Finding the biaxial strain in the (001) plane at which MgCo3Ni3Sn6 (Cmm2) reaches a given density

Here it is shown how the biaxial strain in the (001) plane can be found at which the density of MgCo3Ni3Sn6 (Cmm2) equals 9.048 g/cm³ to within 0.020 g/cm³. Each run is a calculation with PBEsol in VASP. Calculations can be run only at the following settings: -1.6, -0.8, 0, +0.8 and +1.6 %.

A value of 8.829 g/cm³ is found in the first run, which is made at 0 %. So far the result is too low. It is known that stretching a crystal usually lowers its density. Accordingly, -1.6 % is tried next, and 9.036 g/cm³ is obtained. The result is close enough to the target, 9.048 g/cm³, and no further runs are needed. In total, two runs were made.